### Mg4AsCl5 (P-62m): the share of Cl replaced by Br that gives a wanted lattice parameter c

Question: which share of Cl replaced by Br gives Mg4AsCl5 (P-62m) a lattice parameter c of 5.1315 Å, to within 0.0100 Å? Runs with VASP 6.6.1 at the PBEsol level settle it. We can run at 0, 20, 60, 80 and 100 % and at no other setting.

Starting at 100 %, we obtain 5.4190 Å. Since the first run was already at an end of the range and came out too high, all remaining settings lie on one side. 60 % is next and gives 5.4051 Å. The step helped but fell short. A run further on, at 20 %, gives 5.2264 Å. Still short of the target after the last step, we go further to 0 %, which yields 5.1353 Å. This lies close enough to the target of 5.1315 Å, and the search is complete after four runs.